This memo reports a search for the pressure at which GeC (P6_3/mmc) has a change in volume per atom of -5.194 %, to within 0.200 %. All runs use r2SCAN+D3(BJ) in GPAW 26.7.0. Only the following settings can be checked: 0.5, 1, 1.5 and 2 GPa.

A first calculation at 2 GPa returns -5.638 %. The first run used the setting at one end of the range, and its value came out too low. Only settings on one side remain, so 1 GPa is next. It gives -3.177 %. Between 1 GPa and 2 GPa the target is crossed. A run at 1.5 GPa gives -4.436 %. Since the results for 1.5 GPa and 2 GPa enclose the target of -5.194 % and both lie outside the tolerance, no available setting works. Of the two, 2 GPa is closer, giving -5.638 %. A straight line between them meets the target near 1.82 GPa.